At which biaxial strain in the (001) plane does the mean nearest-neighbour distance of Mn2Cd4Te3Se3 (Pm) reach 2.631 Å? A deviation of 0.002 Å is allowed. The runs use PET-OMat-S+D3(BJ) in UPET 0.3.1. The settings at which a calculation may be performed are restricted to -3.6, -2.4, -1.2 and 0 %.

The first result is 2.637 Å. It comes from the run at 0 %.
So far the result was too high. It is known that stretching a crystal usually moves its atoms apart. That pointed to -1.2 % as the next setting. The run gave 2.626 Å.
No setting meets the target of 2.631 Å. The target lies between the results for -1.2 % and 0 %. These two settings are neighbours. Neither result is within the tolerance. The closest is -1.2 %, at 2.626 Å. A straight line between the two results reaches 2.631 Å at about -0.7 %.